### Locating a crystal of a given electron affinity among films with (11-20) faces

The target is an electron affinity of 3.59 eV, within 0.08 eV, among 9 films with (11-20) faces. We evaluate the candidates singly with PBE in CP2K. The crystal structures stem from an earlier r2SCAN relaxation.

Earlier calculations give the band gap of each candidate, as the table lists.

```
candidate          crystal structure    film  band gap (eV)
GaIn2Sb2As(11-20)               P3m1   6.6 Å            0.3
LuGaO3(11-20)                    R3c  10.8 Å            2.8
LiNbO2(11-20)               P6_3/mmc   7.2 Å            0.4
GaIn4P5(11-20)                   R3m   4.1 Å            1.9
AlGa2Sb3(11-20)                 P3m1   4.4 Å            1.2
CsLiS(11-20)                P6_3/mmc   8.5 Å            2.1
HgSe(11-20)                 wurtzite   4.4 Å            1.5
MgZnSe2(11-20)                  P3m1  10.4 Å            2.3
KSrCO3F(11-20)                 P-6m2   7.8 Å            3.5
```

The choice follows a trend in earlier results for films with (11-20) faces: a larger band gap usually comes with a smaller electron affinity. The first candidate is HgSe(11-20), and its electron affinity comes out as 3.96 eV. Since the value lies above the target, we choose a larger band gap and calculate GaIn4P5(11-20) (1.9 eV), which gives 3.60 eV. This crystal is the one the search looks for, so it ends here.